The strain along [11-20] under uniaxial stress required for a target band gap of Mg2ZrTiS6 (R3)

For Mg2ZrTiS6 (R3), the strain along [11-20] under uniaxial stress is sought at which the band gap comes to 0.93 eV within 0.01 eV. The runs use PBE in Quantum ESPRESSO 7.5. Calculations are available only at the following settings: -3, -2, -1 and 0 %.

At 0 %, the first run yields 1.10 eV. A value that is too high at an extreme setting leaves one direction open. The search moves to -1 %, which gives 1.06 eV.

The last step went the right way but not far enough, so the next run is at -2 %. It gives 1.00 eV. A straight line through the last two runs reaches the target at about -3.2 %. The nearest available setting, -3 %, gives 0.94 eV. The result meets the target of 0.93 eV within the tolerance, so no further run is needed. The search took four runs.